AlCu (WC type): setting the maximum zone-centre phonon frequency without LO shift by varying the strain along [0001] under uniaxial stress

At which strain along [0001] under uniaxial stress does the maximum zone-centre phonon frequency without LO shift of AlCu (WC type) come to 310.62 cm⁻¹, within 0.90 cm⁻¹? This was determined from PET-OMAD-S calculations in UPET. It should be kept in mind that calculations are possible at -2.25, -1.5, -0.75 and 0 % and at no other settings.

Starting at 0 %, the result is 305.35 cm⁻¹. The first run was made at an extreme of the available settings, and its result was too low. Only settings on one side therefore remain, so -0.75 % was tried next. This gave 310.60 cm⁻¹. The target of 310.62 cm⁻¹ is thus met within tolerance, and the search stops here.